### Tuning the band gap of K2Se (antifluorite) by pressure

To find the pressure at which K2Se (antifluorite) had a band gap of 2.452 eV, within 0.020 eV, a series of PBEsol calculations was run in Quantum ESPRESSO 7.5. The calculations were restricted to the settings 0, 1, 2 and 4 GPa, and no other values were accessible.

A first run was made at 2 GPa and gave 2.319 eV. Too low a value had been obtained, and with only one run the direction was unclear. At 0 GPa, the second run gave 2.129 eV. A linear estimate from the last two runs put the target at about 3.4 GPa, so the next run was made at the nearest available setting, 4 GPa. It gave 2.457 eV. The result lay within the tolerance of the target, so the search for 2.452 eV was complete after three runs.